We want the mean nearest-neighbour distance of Zn5CdS6 (P3m1) to be 2.339 Å, within 0.001 Å. The question is which pressure gives this. Calculations with r2SCAN in VASP answer it. Only the following settings can be computed: 0, 0.5, 1 and 1.5 GPa.

The first setting is 1.5 GPa. The value there is 2.330 Å.

The value so far is too low. We know that pressure usually brings the atoms closer together. So the next setting is 1 GPa, on the side this points to. It gives 2.335 Å.

Fit a straight line to the last two points. The target falls at about 0.60 GPa. So the next run is at 0.5 GPa. It gives 2.340 Å.

This is within the tolerance, so the search ends.